The aim was to find the biaxial strain in the (010) plane for which the maximum atomic spin moment of Mn5FeSn2 (Amm2) equals 1.72 μB to within 0.01 μB. To this end, PBE calculations were run with VASP 6.6.1. The accessible settings are restricted to -2.4, -1.2, 0, +1.2 and +2.4 %, and no runs are possible at any other value.

At -1.2 %, a value of 1.77 μB was obtained in the first run. The first value lies above the target. To establish which way to proceed, a second run was carried out at +1.2 %. The result was 1.86 μB. According to a straight line through the last two runs, the target lies at about -2.5 %. The closest setting available, -2.4 %, gave 1.72 μB. The target of 1.72 μB is thus met within the tolerance, and the search is ended after three runs.